Finding one of the crystals that contain selenium with the wanted maximum atomic spin moment

We set out to find which of 12 crystals that contain selenium has a maximum atomic spin moment of 3.123 μB, within 0.100 μB, calculating the maximum atomic spin moment with PBE in VASP for one candidate at a time. For each of the candidates, the density of states near the Fermi level is available from previous calculations, as shown below.

| candidate | structure | DOS within 0.2 eV of the Fermi level (states/eV per atom) |
|---|---|---|
| MnGaCu2Se4 | I-4 | 0.34 |
| CaMnSe3 | I4/mcm | 0.33 |
| Li2VSe2 | P-4m2 | 0.42 |
| CrCuSe2 | R-3m | 0.24 |
| ZnCd2NiSe4 | Pm | 0.44 |
| CoSe | NiAs type | 0.97 |
| CsNi2Se2 | I4/mmm | 1.14 |
| CoCuSe2 | P3m1 | 0.87 |
| Hf2TiSe6 | Immm | 0.53 |
| TiCrSe2 | P-3m1 | 0.63 |
| BaV2PbSe6 | P-6m2 | 0.78 |
| NaVSe2 | R-3m | 1.12 |

For crystals that contain selenium, previous results indicate that the maximum atomic spin moment tends to be smaller where the density of states near the Fermi level is higher, and the choice of the next candidate followed this trend.

Our starting point was Hf2TiSe6, for which the calculation gave 0.571 μB. This is too low, so we turned next to a crystal with a lower density of states near the Fermi level, namely CrCuSe2, whose density of states near the Fermi level is 0.24 states/eV per atom. It gave 3.112 μB. This is the crystal that was sought, so the search ended here after two runs.